## Crystals with the zinc-blende structure: search by minimum direct gap

Among 13 crystals with the zinc-blende structure, we look for a minimum direct gap of 2.24 eV, within 0.20 eV. One candidate at a time, WC calculations in SIESTA give the minimum direct gap.

Earlier calculations give the volume per atom for every candidate, as the following table shows.

| candidate | volume per atom (Å³) |
|---|---|
| GeC | 12.2 |
| HfC | 15.6 |
| AlP | 20.8 |
| AlN | 10.6 |
| ScN | 14.3 |
| ZrC | 16.2 |
| BN | 6.0 |
| BSb | 18.2 |
| GaP | 20.5 |
| ZnTe | 28.8 |
| BAs | 13.9 |
| BP | 11.7 |
| GaN | 11.5 |

Earlier results for crystals with the zinc-blende structure suggest a rule of thumb. If the volume per atom is larger, the minimum direct gap is mostly smaller, and this steers the search.

We begin with AlN and obtain a minimum direct gap of 4.23 eV.

The result is too high. Next comes HfC, whose volume per atom is larger at 15.6 Å³, and it yields 0.19 eV.

Fitting a straight line to the last two results gives about 13.1 Å³ for the volume per atom. The closest candidate left is BAs (13.9 Å³), which yields 3.34 eV.

From the last two points, a straight line gave about 14.5 Å³ for the volume per atom at the target. ScN, with 14.3 Å³, was nearest among those left and gave 2.36 eV.

This is the crystal we look for, and no further candidates are needed.